# A search through crystals of four elements for a specific minimum direct gap

The question is which of 12 crystals of four elements has a minimum direct gap of 1.6 eV, within 0.1 eV. The minimum direct gap is calculated with PBEsol in the unnamed code, one candidate at a time. For each candidate, the formation energy is known from earlier work. The table lists them.

| candidate | formation energy (eV/atom) |
|---|---|
| AlGa5As2P4 (P3m1) | -0.238 |
| Sr2ZrTiO6 (P4/mcc) | -3.291 |
| Ca6BiSbN2 (Fm-3m) | -1.142 |
| ZrHf2Pb3O9 (P4/mmm) | -2.515 |
| GaIn4As2P3 (Imm2) | -0.218 |
| La2LuScO6 (Pm) | -3.480 |
| Na6WSiO8 (P2) | -2.060 |
| Ba2TaGaO6 (P4/mmm) | -2.805 |
| BaCdSO (Cmcm) | -1.653 |
| YSc3Al2N6 (C2/m) | -1.626 |
| Zn3Cd2SeS4 (I-4m2) | -0.714 |
| Zn2AlAuTe4 (I-42m) | -0.316 |

Looking at earlier results for crystals of four elements, the ones with a higher formation energy mostly show a smaller minimum direct gap, so the formation energy serves as a guide in the choice.

1. First up is Na6WSiO8, with a minimum direct gap of 3.1 eV.
2. We are above the target, so I chose Zn2AlAuTe4, which has a higher formation energy (-0.316 eV/atom). The calculation gives 0.7 eV.
3. Drawing a straight line through the last two points, the target sits near a formation energy of -0.970 eV/atom. The closest remaining crystal is Ca6BiSbN2, at -1.142 eV/atom, which gives 0.3 eV.
4. That goes against the rule of thumb: Ca6BiSbN2 is further from the target, so the formation energy alone doesn't decide it. We are below the target, so I chose BaCdSO, which has a lower formation energy (-1.653 eV/atom). The calculation gives 1.6 eV.

So this crystal is the one, found after four runs.